For Mg6ZnSnSe8 (C2/m), the biaxial strain in the (001) plane giving a mean nearest-neighbour distance of 2.7256 Å within 0.0020 Å is sought by calculation (PBE, VASP). The calculations can be done at -3, -2, -1 and 0 % and at no other settings.

Run 1, at 0 %, gives 2.7458 Å. Value too high at this point. Because stretching a crystal usually moves its atoms apart, the correction points toward -1 %. Run at -1 %: 2.7353 Å. Straight-line estimate: -1.9 %. Next run at the nearest available setting, -2 %. Result 2.7249 Å. The target was 2.7256 Å, and this result is within tolerance. Done.